This search looks for the biaxial strain in the (001) plane at which the density of NiSi2 (fluorite) comes to 4.793 g/cm³, within 0.020 g/cm³, using PET-MAD-S 1.6 in UPET. The available runs cover -1.5, 0, +1.5 and +3 % and no other settings.

At 0 %, the first calculation yields 4.927 g/cm³. Because stretching a crystal usually lowers its density, a result that is too high points to +1.5 % as the next setting. That run gives 4.847 g/cm³.

The last two runs, joined by a straight line, point to roughly +2.5 %. At +3 %, the nearest available setting, the result is 4.761 g/cm³. The target of 4.793 g/cm³ lies between the results for +1.5 % and +3 %, which are neighbouring settings, but neither result falls within the tolerance. The closest is +3 %, with 4.761 g/cm³. A straight line between the two results reaches the target at about +2.4 %.